### Finding the biaxial strain in the (001) plane that gives AlGaO3 (Cm) the wanted minimum direct gap

For AlGaO3 (Cm), we search for the biaxial strain in the (001) plane that gives a minimum direct gap of 4.80 eV within 0.02 eV, calculating each setting with HSE06@PBE in GPAW. The crystal structures had been relaxed with PBEsol before these calculations. Keep in mind that calculations are available only at 0, +0.75, +1.5 and +2.25 %, so the answer has to be one of these settings.

The first run, at 0 %, gives 5.18 eV.

Result of the first run, at an extreme setting: too high. Settings on one side are therefore excluded, and +1.5 % is run next. It gives 4.93 eV.

Fitting a straight line to the last two results suggests +2.28 %. Rounding to the nearest available setting, we run +2.25 % and get 4.79 eV.

The result lies within the tolerance, and we are done.